# Screening crystals that contain gallium for a chosen minimum direct gap

Which of 11 crystals that contain gallium has a minimum direct gap of 1.426 eV, within 0.100 eV? We calculate the minimum direct gap one candidate at a time with r2SCAN in VASP.

Earlier calculations provide the following values of volume per atom for the candidates.

```
candidate   structure  volume per atom (Å³)
AlGa4InAs6       P3m1                  23.7
Sc4GaN5          R-3m                  11.1
Sc6AlGaN8          C2                  10.9
GaInO3           Pnma                  10.6
GaIn4As5           Cm                  27.4
ScGa5N6         P-4m2                  11.9
GaInTe2          I222                  31.0
CsGaO2          Fd-3m                  18.7
Ga3B2N5         I-4m2                   9.0
AlGa2Cu3O6       C2/m                  10.6
YSc2Ga3N6          Cm                  11.3
```

For crystals that contain gallium, those with a larger volume per atom mostly have a smaller minimum direct gap. We use this to choose the next candidate. We start with GaIn4As5, which gives 0.154 eV. Too low. Next is CsGaO2, whose volume per atom is smaller, at 18.7 Å³. The result is 3.749 eV. A line through the last two points suggests a volume per atom of roughly 24.3 Å³. Among those left, AlGa4InAs6 is closest at 23.7 Å³ and gives 0.538 eV. Summary: no hit. Expected volume per atom: between 18.7 Å³ and 23.7 Å³, based on the results and the search rule. Untried candidates in that range: none. Closest result: AlGa4InAs6, with 0.538 eV.